Using PET-OMat-S in UPET 0.3.1, I searched for the pressure at which Fe7NiPt8 (Cmmm) has a lattice parameter b of 14.594 Å, with a tolerance of 0.010 Å. It should be said that runs could only be carried out at 0, 4, 8 and 16 GPa, and no intermediate settings were considered.

At 16 GPa, the first calculation gives 14.470 Å. It is known that pressure usually shortens the lattice parameters. As the result up to this point was too low, this pointed towards 8 GPa, which gave 14.595 Å. This lies close enough to the target of 14.594 Å, and the search was therefore stopped after two runs. If the runs are interpolated, a value of exactly 14.594 Å would occur at roughly 8.06 GPa.